## Screening crystals of space group C2/m for a specified volume per atom

This section searches 16 crystals of space group C2/m for a volume per atom of 14.6 Å³, with a tolerance of 0.9 Å³. We compute the volume per atom of one candidate after another with r2SCAN in VASP.

Before any calculation, we have the mean atomic mass of every candidate, as follows.

| candidate | mean atomic mass (u) |
|---|---|
| In2SiGeO7 | 40.21 |
| ZnCd5S6 | 68.32 |
| ScAl2Ag3O6 | 43.21 |
| Hf5NbC6 | 88.12 |
| Sc8TeSe7 | 65.00 |
| Hf2WMoN4 | 86.60 |
| AlGaInTe3 | 99.05 |
| MgMnO2 | 27.81 |
| NaSb2 | 88.84 |
| SnBiSbTe4 | 137.12 |
| Hg2Pd3PtTe6 | 140.09 |
| V3MoSe8 | 73.38 |
| Al2WMo | 83.44 |
| Pb3Te2Se | 159.30 |
| ZrGe3O8 | 36.43 |
| La4Y2O9 | 58.50 |

Earlier results for crystals of space group C2/m show that those with a higher mean atomic mass mostly have a larger volume per atom. This guides the choice of candidates.

1. For ZrGe3O8, our first candidate, the calculation yields 10.2 Å³.
2. Too low a value calls for a higher mean atomic mass. With 58.50 u, La4Y2O9 fits, and its calculation yields 15.4 Å³.

This is the crystal the search looks for, and the search ends after two runs.